## Band gap screening of crystals of space group F-43m that contain oxygen against a target value

Using GPAW with GLLB-SC, the band gap is calculated for candidates from 9 crystals of space group F-43m that contain oxygen, one at a time, until one reaches 10.815 eV within 0.200 eV. Prior to these calculations, all structures had been relaxed using PBEsol. The search is guided by the mean atomic mass, which is already known for all candidates:

| candidate | mean atomic mass (u) |
|---|---|
| BaNaZrBiO6 | 55.65 |
| ZnSO4 | 26.91 |
| SrMgHfTiO6 | 43.43 |
| ZnGa4CdO8 | 41.76 |
| CaSO4 | 22.69 |
| HfSiO4 | 45.10 |
| SnSiO4 | 35.13 |
| ZrSiO4 | 30.55 |
| TiSiO4 | 23.32 |

In earlier work on crystals of space group F-43m that contain oxygen, those with a higher mean atomic mass were mostly found to have a smaller band gap. Candidates are picked with this in mind.

The search starts with SnSiO4, which gives 6.216 eV. With the value below the target, a candidate with a lower mean atomic mass is needed, and CaSO4 (22.69 u) gives 10.953 eV. With this the search is complete after two runs: this is the crystal required.